The aim of this search is to find the pressure at which the lattice parameter c of CoRuSi4 (P4/mmm) reaches 5.82 Å, within 0.01 Å. The question is answered with PBE calculations in the unnamed code. The calculations are possible at the settings 0, 4, 8 and 16 GPa and at no others.

At 0 GPa, the first run gives a value of 5.91 Å. So far the value is too high. Since pressure usually shortens the lattice parameters, the next setting should lie on the side that corrects this, and 8 GPa was chosen. It gave 5.87 Å.

A linear estimate from the last two points puts the target at roughly 18.0 GPa. The next run is therefore made at 16 GPa, the nearest available setting, and gives 5.83 Å. With this result the target of 5.82 Å is met within the tolerance, and the search ends.